**Lattice parameter a of MgZn2SeS2 (P3m1) as a function of pressure**

Calculations with PBEsol in SIESTA 5.4.2 are used to find the pressure at which MgZn2SeS2 (P3m1) has a lattice parameter a of 3.87 Å, within 0.01 Å. The available settings are limited to 0, 1, 2, 3 and 4 GPa.

A first run is made at 0 GPa and gives 3.92 Å. The value obtained so far is too high. Since pressure usually shortens the lattice parameters, 1 GPa was run next, and 3.90 Å was obtained. Since the target was approached but not reached, the next run is made further on, at 2 GPa, giving 3.89 Å. A linear estimate from the last two runs places the target at about 4.0 GPa. The run is made at 4 GPa, the nearest available setting, and gives 3.85 Å. By linear estimate, the target should be reached at about 3.0 GPa. The next run is therefore made at 3 GPa, which gives 3.87 Å. With this, 3.87 Å is reached within the tolerance, and no further setting is tried.